A wanted formation energy sought among crystals that contain titanium

A formation energy of −2.99 eV/atom, to within 0.10 eV/atom, is the aim of a search among 10 crystals that contain titanium. Candidates are calculated one at a time with r2SCAN in VASP. The candidates are listed below together with their volume per atom, taken from earlier calculations.

| candidate | volume per atom (Å³) |
|---|---|
| TiTaVSi3 (Imm2) | 15.95 |
| Ti3Pt3Si2Ge (P-62m) | 15.19 |
| BaTiPbO4 (I4mm) | 15.02 |
| HfTi7Si8 (Cm) | 15.06 |
| TiNiGePb (Pmn2_1) | 18.40 |
| Ti4PdPt3SiSn3 (R3m) | 18.99 |
| BaCa2Ti3O9 (Cmmm) | 11.91 |
| HfTiSe4 (P2_1) | 22.13 |
| TiCu4GeSe6 (Cm) | 21.60 |
| TiSe (NiAs type) | 17.18 |

Earlier results for crystals that contain titanium indicate that a larger volume per atom mostly comes with a higher formation energy, and the candidates are chosen with this in mind.

For Ti4PdPt3SiSn3, taken first, the formation energy is found to be −0.88 eV/atom.

Too high a value is obtained, so the search moves to a smaller volume per atom. For BaCa2Ti3O9, with 11.91 Å³, the result is −3.43 eV/atom.

Too low a value is obtained, so the search moves to a larger volume per atom. For BaTiPbO4, with 15.02 Å³, the result is −2.71 eV/atom.

No crystal was found. To reach −2.99 eV/atom, a volume per atom between 11.91 Å³ and 15.02 Å³ would be required according to the results and the search rule, and no untried candidate has one. The value for BaTiPbO4, −2.71 eV/atom, came closest.